Selecting a crystal with a target electron affinity from films with (001) faces that contain oxygen

To identify a crystal with an electron affinity of 2.91 eV (tolerance 0.10 eV) among 8 films with (001) faces that contain oxygen, HSE06@PBE calculations were run in GPAW for one candidate at a time. Structural relaxation had been carried out beforehand with r2SCAN, and those structures were used without change.

Earlier calculations had given the band gap of every candidate. These values are collected in the following table.

| candidate | crystal structure | film | band gap (eV) |
|---|---|---|---|
| BeO(001) | P4_2/mnm | 13.4 Å | 7.13 |
| ZrGeO4(001) | I4_1/a | 10.5 Å | 5.85 |
| SiGeO4(001) | P2_1/c | 4.7 Å | 6.26 |
| SnO2(001) | Pbcn | 5.3 Å | 2.39 |
| BiPO4(001) | Cmcm | 14.4 Å | 5.31 |
| GeO2(001) | rutile | 5.8 Å | 4.23 |
| TaInO4(001) | P2/c | 10.4 Å | 4.50 |
| TaAlO4(001) | P2/c | 9.8 Å | 4.88 |

Earlier results for films with (001) faces that contain oxygen had shown a tendency for those with a larger band gap to have a smaller electron affinity, and the search made use of this.

The initial candidate, GeO2(001), gave an electron affinity of 5.29 eV. The next candidate, ZrGeO4(001), was chosen for its larger band gap of 5.85 eV, because the previous value was too high. It gave 2.91 eV. This crystal met the requirement, and the search ended after two runs.